## Determination of the biaxial strain in the (0001) plane that yields a prescribed volume per atom in Y (hcp)

Calculations with r2SCAN in GPAW 26.7.0 are used to find the biaxial strain in the (0001) plane for which Y (hcp) attains a volume per atom of 32.4 Å³, to within 0.1 Å³. The settings considered here are restricted to -2, -1, 0, +1 and +2 %.

An initial run is made at 0 % and results in 33.4 Å³. It is known that stretching a crystal usually gives it more volume. With the current value too high, the calculation was therefore repeated at −1 %, which yielded 32.9 Å³.

From a straight line through the two most recent results, the target is expected at about −2.0 %. The run is made at −2 %, the nearest available setting, and gives 32.4 Å³. With this value, the target of 32.4 Å³ is met within the tolerance, so the search was ended after three runs.